The aim here is to find the pressure that gives ScAlO3 (I4/mcm) a density of 4.490 g/cm³, within 0.010 g/cm³. I ran the calculations with PBEsol in Quantum ESPRESSO. The available settings are 0, 3, 6 and 12 GPa. No runs are possible between or beyond these values.

I started at 0 GPa, which gave 4.265 g/cm³. The value so far is too low. Since pressure raises the density, I moved to 3 GPa, which gave 4.326 g/cm³.

A straight line through the last two runs reaches the target at about 11.1 GPa. The nearest setting available is 12 GPa, and it gave 4.493 g/cm³. Since this lies within the tolerance, no further runs were needed. The search took three runs in total.